The task is to find the pressure at which CaCO3 (R-3c) has an elastic constant C11 of 190.0 GPa, within 2.0 GPa. Calculations with PBEsol in VASP provide the answer. Only the settings 0, 2.5, 5 and 7.5 GPa are available for runs.

You start at 0 GPa and obtain 156.8 GPa.

Since the first run sits at an end of the available range and falls short of the target, the search continues on the one side that is left. The next run uses 5 GPa and gives 190.1 GPa.

With this result the search is complete.

If you interpolate between the runs, you get about 4.98 GPa for exactly 190.0 GPa.